**Finding the biaxial strain in the (001) plane that gives Pd5Pt3 (Cmm2) a chosen density**

The density of Pd5Pt3 (Cmm2) is to be brought to 15.581 g/cm³, within 0.030 g/cm³, by choosing the biaxial strain in the (001) plane. PBEsol calculations in VASP 6.6.1 are used. The possible settings are -1, 0, +1 and +2 %. Values between them were not calculated.

A first calculation at 0 % yields 15.802 g/cm³.

So far the value was too high. The search moved to +2 % because stretching a crystal usually lowers its density. This run gave 15.482 g/cm³.

A straight line through the last two runs reaches the target at about +1.4 %. The nearest available setting is +1 %. It gives 15.654 g/cm³.

No available setting met the tolerance. The target of 15.581 g/cm³ lies between the results for +1 % and +2 %, but neither is close enough. The closer result came from +1 %, with 15.654 g/cm³. A straight line between the two results reaches 15.581 g/cm³ at about +1.4 %.